## Which pressure gives the target lattice parameter a in H3C4S2NO (P-1)

Which pressure gives H3C4S2NO (P-1) a lattice parameter a of 4.65 Å, within 0.01 Å? This is found by calculation, with HSE06+D3 in VASP 6.6.1. No setting other than 0, 0.5, 1 and 1.5 GPa can be run.

The search begins at 0 GPa, which gives 4.82 Å. 1 GPa is tried next because the value so far is too high and pressure usually shortens the lattice parameters. The result is 4.69 Å.

On a linear estimate the target lies at about 1.31 GPa. The nearest setting that can be used is 1.5 GPa. It gives 4.65 Å. This lies close enough to the target of 4.65 Å, and the search stops after three runs.